### Adjusting strain along [001] under uniaxial stress to reach a specified uniaxial stress in Sc3InN4 (Cmmm)

Which strain along [001] under uniaxial stress gives Sc3InN4 (Cmmm) a uniaxial stress of 6.9 GPa, to within 0.7 GPa? This is determined by calculations with PBE in Quantum ESPRESSO 7.5. Calculations are limited to -2, -1, +1 and +2 %.

Starting at -1 % gives -3.6 GPa.

The result so far is too low, and more stretching needs more tensile stress. This points to +1 %. Result: 3.4 GPa.

A straight line through the last two runs reaches the target at about +2.0 %. The nearest available setting is +2 %, which gives 6.5 GPa.

This matches the target within tolerance. Three runs in total.